At which thickness of a film with (110) faces does the ionisation energy of BP (zinc blende) reach 5.743 eV? A deviation of 0.010 eV is allowed. The runs use PBEsol in VASP. The settings at which a calculation may be performed are restricted to 6.4, 8, 9.6 and 11.2 Å.

Start at 8 Å. The result is 5.671 eV. The value is below the target. The direction is not yet known. A second run at 9.6 Å gives 5.564 eV.

The last change moved away from the target. The next run goes the other way, to 6.4 Å. It yields 5.747 eV. The value is close enough to the target. No further runs are needed.

Below is a summary of all runs. They follow the order in which they were carried out.

| thickness (Å) | ionisation energy (eV) |
|---|---|
| 8 | 5.671 |
| 9.6 | 5.564 |
| 6.4 | 5.747 |